**Dependence of the minimum direct gap of In3AsP2 (I-4m2) on biaxial strain in the (100) plane**

The biaxial strain in the (100) plane is sought at which In3AsP2 (I-4m2) has a minimum direct gap of 0.435 eV, with a tolerance of 0.010 eV. Calculations with r2SCAN in the unnamed plane-wave code decide the question. Only the settings -1.6, -0.8, 0, +0.8 and +1.6 % can be computed.

At 0 % the calculation yields 0.682 eV. The value is above the target. To find which way the setting must move, a second run is made at +0.8 %, which gives 0.563 eV. The linear estimate based on the last two runs is +1.66 %. At +1.6 %, the nearest setting available, the result is 0.440 eV. The result lies within the tolerance, so the search ends here.